Selecting among crystals that contain titanium by density of states near the Fermi level

The search covers 13 crystals that contain titanium for a density of states near the Fermi level of 0.43 states/eV per atom ± 0.02 states/eV per atom. Each candidate is calculated separately with PBE in Quantum ESPRESSO 7.5. Earlier calculations give the mean nearest-neighbour distance for each candidate:

```
candidate           mean nearest-neighbour distance (Å)
TiAs (zinc blende)                                2.495
Ti3CoSi3Ge (Pm)                                   2.463
TiZn3 (Cu3Au type)                                2.772
TiAl4Co (R-3m)                                    2.520
HfTiVN3 (P3m1)                                    2.140
HfTi4N5 (Immm)                                    2.132
ZrTiSi2 (Pmmm)                                    2.713
TiNi3Cu3W (Pmm2)                                  2.522
TiAu3 (I4/mmm)                                    2.862
TiVC2 (R-3m)                                      2.106
TiPtRuW (P4mm)                                    2.599
HfTiSi2 (Pmmm)                                    2.699
TiPt2IrSi4 (Pm)                                   2.458
```

Earlier results for crystals that contain titanium mostly pair a larger mean nearest-neighbour distance with a higher density of states near the Fermi level. The next candidate is chosen on that basis. Ti3CoSi3Ge is calculated first and gives 0.61 states/eV per atom. To bring the value down, HfTiVN3 (mean nearest-neighbour distance 2.140 Å, so smaller) is tried: 0.51 states/eV per atom. TiVC2 follows, chosen for its smaller mean nearest-neighbour distance of 2.106 Å. Result: 0.42 states/eV per atom. That meets the target within the tolerance. This crystal is the one sought, and the search ends here.